Among 11 point defects in crystals that contain silicon, we searched for one with a maximum gap near the Fermi level of 2.123 eV, within 0.200 eV, calculating the maximum gap near the Fermi level with PBEsol in the unnamed plane-wave code for one candidate at a time.

For each candidate, the distance to the site's neighbours had been obtained in earlier calculations. These values are shown below.

| candidate | crystal structure | defect | mean distance to neighbours (Å) |
|---|---|---|---|
| SiS2 | – | 11.1% Ga, sheet | 2.41 |
| Ca3SiO | Imma | 12.5% S | 2.56 |
| Si2Ge | Cm | Sb-doped, cell of 24 atoms | 2.58 |
| ZnSiN2 | I-42d | Ga-doped, cell of 40 atoms | 1.99 |
| ThSiO4 | I4_1/amd | Y-doped, cell of 48 atoms | 2.37 |
| MgCu2SiS4 | Pmn2_1 | Se-doped, cell of 32 atoms | 2.40 |
| SiO2 | I-42d | 25% Li | 1.92 |
| SiGe5N8 | Pm | Sb-doped, cell of 28 atoms | 2.05 |
| SiGe2SnO8 | Cmm2 | 12.5% Ga | 1.97 |
| SrSiO3 | C2/c | S-doped, cell of 30 atoms | 2.04 |
| SiGeSnN4 | Pm | In-doped, cell of 28 atoms | 2.06 |

Among point defects in crystals that contain silicon, a larger distance to the site's neighbours had mostly gone with a smaller maximum gap near the Fermi level in earlier results, and this was used to select the next candidate.

The first candidate was SiS2 with 11.1% Ga, with a calculated maximum gap near the Fermi level of 1.136 eV. The value lay below the target, and the search moved to a smaller distance to the site's neighbours. The candidate Y-doped ThSiO4, with a distance to the site's neighbours of 2.37 Å, gave 5.037 eV. A linear estimate based on the last two results gave a distance to the site's neighbours of about 2.40 Å. The candidate Se-doped MgCu2SiS4, with 2.40 Å, was closest and resulted in 1.640 eV. The interval from 2.37 Å to 2.40 Å in distance to the site's neighbours was indicated by the results and the search rule as the location of the wanted crystal. No untried candidate lay within it, so the search was closed. The closest computed value was that of Se-doped MgCu2SiS4, 1.640 eV.